### Search among crystals of three elements for a target formation energy

A formation energy of −2.3510 eV/atom, within 0.0500 eV/atom, is looked for among 10 crystals of three elements. Candidates are calculated singly with r2SCAN in the unnamed code.

For each candidate, the mean atomic mass is known beforehand. These values are listed here.

```
candidate  structure  mean atomic mass (u)
SiGeO4        P2_1/c                  27.5
NaCu4Sb2        R-3m                  74.4
Ta2Si3Ge        Amm2                  86.5
CdZnS2         P-4m2                  60.5
Zn4SeS3         Amm2                  54.6
NiAuSn4       P4/mmm                 121.8
BaNiIr2          R3m                 145.1
In3Ru2Pb        Pmma                 125.6
TiAlCu2       P4/mmm                  50.5
Hf4CN2        I4/mmm                 107.7
```

Among crystals of three elements, a higher mean atomic mass has mostly been found together with a higher formation energy in earlier results. The choice of the next candidate was guided by this.

1. The search is started with TiAlCu2. Its formation energy is found to be −0.2370 eV/atom.
2. Too high a value is found, so the search moves to a lower mean atomic mass. For SiGeO4, with 27.5 u, −2.3297 eV/atom is obtained.

With −2.3297 eV/atom, SiGeO4 lies within the tolerance, and the search ends after two runs.